Which of 8 crystals of space group C2/m has a minimum direct gap of 0.8 eV, within 0.1 eV? The minimum direct gap is calculated with r2SCAN+D3(BJ) in VASP 6.6.1, one candidate at a time.

Values of mean nearest-neighbour distance from prior calculations are available for all candidates:

| candidate | mean nearest-neighbour distance (Å) |
|---|---|
| Zn3Bi2S2Cl8 | 2.535 |
| Hg3Bi2S2Cl8 | 2.588 |
| Zr2TiSe6 | 2.616 |
| BiCl | 2.830 |
| TeCl | 2.617 |
| Cd3Bi2S2Cl8 | 2.601 |
| W2TeS3 | 2.453 |
| ZrHf2Se6 | 2.664 |

For crystals of space group C2/m, previous results indicate that the minimum direct gap is mostly smaller where the mean nearest-neighbour distance is larger. Candidates are chosen accordingly. First, Hg3Bi2S2Cl8 is calculated, giving 3.5 eV. This is too high, so a crystal with a larger mean nearest-neighbour distance is taken next: BiCl, whose mean nearest-neighbour distance is 2.830 Å. It gives 0.8 eV. With the target at 0.8 eV, this result is close enough, and the search concludes with this crystal.